Selection of crystals that contain magnesium by elastic constant C33

For 12 crystals that contain magnesium, the elastic constant C33 is calculated successively with SevenNet-0 in SevenNet until one is found with a value of 124.12 GPa, within 9.00 GPa. The formation energies of the candidates are known from previous calculations and are given below.

```
candidate           formation energy (eV/atom)
Mg2TeS (P3m1)                          -1.1034
MgZn2CdS4 (P3m1)                       -0.8952
CaLi2MgP2O8 (P-3)                      -2.6376
Mg2SnSe3 (P-3m1)                       -0.9230
MgZnCd2O4 (P4/mmm)                     -1.4334
Mg2SiSnSb4 (I-4)                       -0.0996
Mg2GeSnO6 (R3)                         -2.1300
Mg5Cd2O7 (I4/mmm)                      -2.1533
MgZnSi2O6 (R3)                         -2.4486
MgCdO2 (P-4m2)                         -1.8219
Mg2HfTiO6 (P4/mmm)                     -2.5663
MgZn4S5 (R3m)                          -0.9254
```

Among crystals that contain magnesium, previous calculations indicate that a higher formation energy generally accompanies a lower elastic constant C33. The search is directed accordingly.

The first calculation concerns MgZnSi2O6 and yields an elastic constant C33 of 282.77 GPa. Because this value is above the target, the next calculation concerns MgZn4S5, whose formation energy is higher, at -0.9254 eV/atom. It returns 116.44 GPa. This crystal thus satisfies the condition of the search, which ends here.